A target minimum direct gap among crystals that contain lead

Among 13 crystals that contain lead, we look for one with a minimum direct gap of 3.218 eV within 0.100 eV, calculating the minimum direct gap with PBEsol in Quantum ESPRESSO 7.5 for one candidate at a time.

The table below lists the known mean atomic mass of every candidate.

```
candidate                  mean atomic mass (u)
Pb5Se4S (R-3m)                           138.39
K2Ge2Pb2O7 (P-3)                          57.68
Pb3Te2Se (P-6m2)                         159.30
Pb5Se4S (I4/mmm)                         138.39
CsAgPb2I6 (P4/mmm)                       141.66
Nb2Pb2O7 (Fd-3m)                          64.75
HfSnPb2O6 (Pmm2)                          80.76
YVPb2O6 (Amm2)                            65.02
CrPbO4 (Pnma)                             53.87
CaZrHfPbO6 (I-4)                          61.30
BaTi2PbO6 (Pm)                            53.63
HfPbO3 (cubic perovskite)                 86.74
K2SnPbCl6 (P4/mmm)                        61.68
```

The choice follows a trend from earlier results for crystals that contain lead: where the mean atomic mass is higher, the minimum direct gap is mostly smaller. The first candidate is HfPbO3, and its minimum direct gap comes out as 2.396 eV. The result is too low. A lower mean atomic mass points to K2Ge2Pb2O7, with 57.68 u, and the calculation gives 3.230 eV. With this value within the tolerance, the search has found its crystal after two runs.